Search over strain along [11-20] under uniaxial stress for a wanted minimum direct gap of TiSiC2 (P3m1)

The strain along [11-20] under uniaxial stress at which the minimum direct gap of TiSiC2 (P3m1) reaches 0.81 eV, within 0.01 eV, was determined by calculations with optB88-vdW in CP2K 2026.2. All structures used here had first been relaxed with PBEsol. The settings at which runs are possible are limited to -2.4, -1.6, -0.8 and 0 %.

A value of 0.90 eV was obtained from the first run, at 0 %. Since the first run already used an extreme setting and its value came out too high, the search could only continue in one direction. The next run was made at −1.6 %, which gave 0.84 eV. A straight line through the last two results gives about −2.40 % for the target. The nearest available setting is −2.4 %, which gave 0.81 eV. The tolerance is met by this value, so the search was concluded.